Here I determine the biaxial strain in the (100) plane at which Sr2ZrNbO6 (I4/m) reaches a density of 5.829 g/cm³, within 0.020 g/cm³, by calculation with LDA in SIESTA 5.4.2. For the calculations, I am limited to -2.4, -1.2, 0, +1.2 and +2.4 %.

At 0 % I obtain 5.794 g/cm³.

With the value too low, I use the fact that stretching a crystal usually lowers its density and pick -1.2 % next. This gives 5.874 g/cm³. Between the neighbouring settings -1.2 % and 0 % the result passes the target of 5.829 g/cm³, but neither comes close enough. The nearest is 0 % at 5.794 g/cm³. Interpolating linearly, I estimate the target would be reached at about -0.5 %.